**Thickness of a film with (001) faces as a means to set the band gap of KF (rock salt)**

The question is at which thickness of a film with (001) faces the band gap of KF (rock salt) reaches 5.539 eV, within 0.006 eV. Calculations with PBE in FLEUR answer it. The crystal structures had been relaxed with PBEsol before these calculations. Values can be obtained at 5.3, 10.6, 16 and 21.3 Å, but not in between.

A first run is made at 5.3 Å. The result is 5.333 eV.
Too low a result at the end of the range leaves only one direction open. The first run gave such a result. The next run therefore uses 16 Å. It yields 5.537 eV.
With 5.537 eV at 16 Å, the target of 5.539 eV is reached.